Finding the biaxial strain in the (001) plane that gives Ti3WSi2Ge2 (Pm) a chosen volume per atom

Task: find the biaxial strain in the (001) plane that gives Ti3WSi2Ge2 (Pm) a volume per atom of 14.91 Å³, within 0.04 Å³. The answer comes from r2SCAN calculations done in GPAW 26.7.0. A run can be set up at -3.6, -2.4, -1.2 and 0 %, but not at any other setting.

The first run, at 0 %, gives 15.36 Å³. The current result is too high, and stretching a crystal usually gives it more volume. The search therefore continues with -1.2 %, which gives 15.12 Å³. A linear estimate from the last two runs points to about -2.2 %. The closest setting on offer is -2.4 %. It gives 14.89 Å³. This result is close enough to the target, so no further run is needed.